A crystal with a chosen minimum direct gap among crystals that contain tellurium

Which of 8 crystals that contain tellurium has a minimum direct gap of 0.299 eV, within 0.030 eV? The minimum direct gap is calculated for one candidate at a time with rev-vdW-DF2 in Quantum ESPRESSO.

Earlier calculations give the formation energy of each candidate:

```
candidate    structure  formation energy (eV/atom)
PbSb2Te4          R-3m                     -0.2011
GeBiSbTe4       P2_1/m                     -0.1514
SnPbTeS           Amm2                     -0.3694
W3MoTe2Se6        Pmm2                     -0.4375
Sn2BiSb3Te8         Cm                     -0.1956
Mo2TeSe3          Imm2                     -0.5530
Mo2Te3Se        Pmn2_1                     -0.3236
GeBi2Sb2Te7       P3m1                     -0.1632
```

Among crystals that contain tellurium, a higher formation energy has mostly gone with a smaller minimum direct gap in earlier results, and the search uses this.

Starting with W3MoTe2Se6, we obtain a minimum direct gap of 0.829 eV. This is too high, so a crystal with a higher formation energy is next: Sn2BiSb3Te8, with -0.1956 eV/atom. It gives 0.154 eV. Based on a straight line through the last two values, the target lies at a formation energy of approximately -0.2476 eV/atom. The closest candidate not yet calculated is PbSb2Te4, at -0.2011 eV/atom, and its result is 0.174 eV. Too low. The next candidate should have a lower formation energy, so we take Mo2Te3Se (-0.3236 eV/atom). Its result is 0.813 eV. No crystal meeting the condition was found in four runs. Taken together with the guiding rule, the results narrow the wanted formation energy to the interval between -0.3236 eV/atom and -0.2011 eV/atom. The untried candidates all lie outside it, so the search ends. The closest value obtained was 0.174 eV, for PbSb2Te4.